The lattice parameter a of LaAuGe (P6_3mc) is to be brought to 4.4731 Å, with a tolerance of 0.0009 Å, by varying the pressure. All values are obtained from r2SCAN calculations in the unnamed plane-wave code. Only a limited set of settings is available for the calculations, namely 0, 0.5, 1, 1.5 and 2 GPa.

The search is begun at 0 GPa, where 4.4870 Å is found. It is known that pressure usually shortens the lattice parameters. With the current value too high, the setting is therefore moved to 1 GPa, and 4.4795 Å is obtained. If the last two points are joined by a straight line, the target is met at roughly 1.85 GPa. At 2 GPa, the nearest setting that can be used, the result is 4.4707 Å. A straight-line estimate from the last two runs gives approximately 1.73 GPa. The nearest possible setting, 1.5 GPa, is taken, and a value of 4.4752 Å results. The target of 4.4731 Å cannot be met with the available settings. It falls between the results for the adjacent settings 1.5 GPa and 2 GPa, neither of which is close enough. The setting 1.5 GPa is the nearest, with 4.4752 Å. By straight-line interpolation, the target would be reached at about 1.73 GPa.